Calculations with B3LYP in VASP 6.6.1 were used to find which of 15 crystals that contain silver has a band gap of 2.57 eV, within 0.10 eV. We calculated one candidate at a time. The calculations used structures that had previously been relaxed with r2SCAN. The following table lists the mean atomic mass, which is known for every candidate.

| candidate | mean atomic mass (u) |
|---|---|
| AgGaS2 (I-42d) | 60 |
| CuAgSb2S4 (Pmn2_1) | 68 |
| AlAgS2 (I-42d) | 50 |
| Ag5Cl4F (I4/mmm) | 70 |
| Ag2SO4 (Fddd) | 45 |
| KAg3Se2 (C2/m) | 87 |
| Ga2CuAgSe4 (I-4) | 78 |
| Ag2SeO4 (Fddd) | 51 |
| Ag5I4F (I4/mmm) | 107 |
| ZnAg2GeTe4 (I-4) | 108 |
| LaScAg2O4 (P2/m) | 58 |
| LaAgO2 (R-3m) | 70 |
| Ag4SeSO8 (F222) | 48 |
| ZnAg2GeTe2Se2 (P1) | 96 |
| AlGaAg2S4 (I-4) | 55 |

The search is guided by a trend seen in earlier results for crystals that contain silver. In these, a higher mean atomic mass is mostly accompanied by a smaller band gap.

We started with AlAgS2, which gave 3.54 eV. The last result exceeded the target. We therefore moved to a higher mean atomic mass and calculated CuAgSb2S4 (68 u), obtaining 2.05 eV. A linear estimate from the last two results places the target near a mean atomic mass of 62 u. The closest remaining candidate is AgGaS2 (60 u), which gave 2.53 eV. It is therefore the crystal that was looked for. The search required three runs.